Setting the mean nearest-neighbour distance of WMo3N4 (P6_3mc) by varying the pressure

Which pressure gives WMo3N4 (P6_3mc) a mean nearest-neighbour distance of 2.141 Å, allowing 0.001 Å? The answer comes from calculations with r2SCAN, run in VASP 6.6.1. Runs can only be done at 0, 2.5, 5 and 7.5 GPa. Nothing in between is available.

Starting at 0 GPa, the calculation returns 2.145 Å. So far the result is too high. It is known that pressure usually brings the atoms closer together. This points to 2.5 GPa as the next setting, and it gives 2.142 Å. This meets the tolerance, which ends the search after two runs.